Searching films that contain aluminium for a target ionisation energy

Calculations with the unnamed code at the PBEsol level are applied to 12 films that contain aluminium, one at a time, to find a crystal whose ionisation energy is 5.22 eV within 0.04 eV. The table below lists the mean nearest-neighbour distance of each candidate, taken from earlier calculations.

| candidate | crystal structure | film | mean nearest-neighbour distance (Å) |
|---|---|---|---|
| Li2VAlO4(100) | Pmmn | 8.1 Å | 1.85 |
| Li3Al2GaO6(010) | C2/m | 12.8 Å | 1.91 |
| Al3InBAs5(11-20) | R3m | 7.9 Å | 2.34 |
| Al2GaIn2As5(11-20) | R3m | 6.2 Å | 2.50 |
| Al4GaSbAs4(11-20) | R3m | 8.2 Å | 2.46 |
| Al2GaP3(11-20) | P3m1 | 3.9 Å | 2.29 |
| Al2Ga2GeO8(001) | C2/m | 22.9 Å | 1.83 |
| GaAlAs2(11-20) | P3m1 | 12.0 Å | 2.43 |
| AlGa4As4P(010) | Cm | 4.0 Å | 2.36 |
| AlIn4As3P2(100) | I-4m2 | 6.3 Å | 2.53 |
| AlAgS2(11-20) | P3m1 | 5.2 Å | 2.33 |
| Al3Ga2SbAs4(11-20) | R3m | 6.1 Å | 2.46 |

Earlier results for films that contain aluminium show that those with a larger mean nearest-neighbour distance mostly have a lower ionisation energy, and this trend guided the choice of candidates. The search starts with Li3Al2GaO6(010), for which the calculation gives 6.02 eV. As the result exceeds the target, the search turns to a crystal with a larger mean nearest-neighbour distance, namely Al2GaP3(11-20) (2.29 Å), and obtains 5.90 eV. Too high a result leads next to Al4GaSbAs4(11-20), whose mean nearest-neighbour distance of 2.46 Å is larger, and the calculation gives 5.12 eV. The linear estimate points to a mean nearest-neighbour distance of about 2.44 Å, and among the crystals still available GaAlAs2(11-20), at 2.43 Å, lies closest. It gives 5.22 eV. The crystal thus satisfies the requirement, and the search concluded after four runs.